Question: which of 9 crystals of three elements has a minimum optical phonon frequency of 118.98 cm⁻¹, within 5.00 cm⁻¹? The minimum optical phonon frequency is calculated for one candidate at a time, with revPBE+D3(BJ) in CP2K.

Listed here: volume per atom for every candidate, taken from earlier calculations.

| candidate | structure | volume per atom (Å³) |
|---|---|---|
| BiTeCl | P6_3mc | 31.553 |
| As2Te2S | R3m | 23.496 |
| AlInO3 | R32 | 10.720 |
| ZnSnN2 | P3m1 | 13.705 |
| In2SbP | R3m | 29.915 |
| ZnSiN2 | P3m1 | 10.354 |
| CuAuSn2 | P-3m1 | 20.339 |
| ZnGeN2 | P3m1 | 11.632 |
| Al2BiP | R-3m | 19.649 |

Choice of candidate uses a trend from earlier results: among crystals of three elements, those with a larger volume per atom mostly have a lower minimum optical phonon frequency.

1. The first calculation, for In2SbP, gives 35.14 cm⁻¹.
2. To bring the value up, ZnSnN2 is chosen (volume per atom 13.705 Å³, smaller). Result: 92.62 cm⁻¹.
3. The result is below target. Next comes ZnSiN2, whose volume per atom is smaller at 10.354 Å³, and it gives 165.13 cm⁻¹.
4. On a linear estimate, the required volume per atom is about 12.487 Å³. The nearest remaining crystal, ZnGeN2 with 11.632 Å³, gives 121.69 cm⁻¹.

Close enough to 118.98 cm⁻¹, so this crystal is the answer. Stopped after four runs.